Determination of the strain along [100] under uniaxial stress at which SiGeO4 (P2_1/c) attains a specified band gap

Calculations with PBE in VASP 6.6.1 are carried out at several values of the strain along [100] under uniaxial stress until the band gap of SiGeO4 (P2_1/c) lies within 0.006 eV of 2.692 eV. Only the settings -1, -0.5, 0, +0.5 and +1 % may be used for the runs.

The initial run is made at 0 % and gives 2.648 eV. Since the result is too low and its trend with the setting is not yet known, a further run follows at -0.5 %, with 2.676 eV. The straight line through the two most recent results meets the target at about -0.79 %. The nearest possible setting is -1 %, and it gives 2.707 eV. Between the adjacent settings -1 % and -0.5 % the result passes through the target of 2.692 eV, but neither value is within the tolerance. The best available is -1 %, at 2.707 eV. By linear interpolation the target would be reached at about -0.76 %.